The task is to find, among 12 single layers that contain nitrogen, a crystal with an electron affinity of 2.762 eV, to within 0.100 eV. Each candidate is calculated separately with HSE06@PBE in GPAW. Before these calculations, each structure had been relaxed with PBE.

For every candidate, the band gap is already known from earlier calculations. Here they are.

```
candidate,band gap (eV)
ZrBrN,3.094
AlBN2,4.595
GeBrN,2.506
BN,5.650
Ga2NCl,3.120
Ge2BrN,1.216
Al2NCl,3.436
HfIN,1.923
SnBrN,2.201
AlN,4.048
In2NCl,1.695
Ge2IN,1.413
```

In earlier results for single layers that contain nitrogen, crystals with a larger band gap mostly show a smaller electron affinity. The choice of candidate follows this trend.

The search opens with HfIN, whose electron affinity turns out to be 3.635 eV. That is too high, so next we pick a crystal with a larger band gap: Ga2NCl, at 3.120 eV. It gives 3.229 eV. A straight line through the last two results puts the target at a band gap of about 4.497 eV. Of the crystals left, AlBN2 comes nearest, with 4.595 eV. It gives 1.694 eV. From the last two points, a straight line gives a band gap of about 3.569 eV for the target. We pick Al2NCl, whose band gap of 3.436 eV is nearest, and obtain 2.550 eV. Let us take stock. The results so far, combined with the rule that guided our choices, say that the crystal we seek should have a band gap between 3.120 eV and 3.436 eV. Checking the list of untried candidates, we find none in this range. The search therefore ends without a find. For comparison, the closest value seen across four runs was 2.550 eV, for Al2NCl.